### Tuning the volume per atom of GeO2 (P4_12_12) by biaxial strain in the (001) plane

The task is to locate the biaxial strain in the (001) plane at which GeO2 (P4_12_12) reaches a volume per atom of 14.688 Å³, with a tolerance of 0.050 Å³. Calculations were done with PBEsol in VASP 6.6.1. Only the following settings can be checked: -1.2, 0, +1.2 and +2.4 %.

At −1.2 %, the starting point, the result is 14.580 Å³.

At this stage the value is too low. Given that stretching a crystal usually gives it more volume, 0 % is the setting to try. It returns 14.851 Å³.

The search ends without a match. The target of 14.688 Å³ lies between the results for −1.2 % and 0 %, two neighbouring settings, but neither is within tolerance. The closest is −1.2 %, with 14.580 Å³. A straight line between the two results reaches the target at about −0.7 %.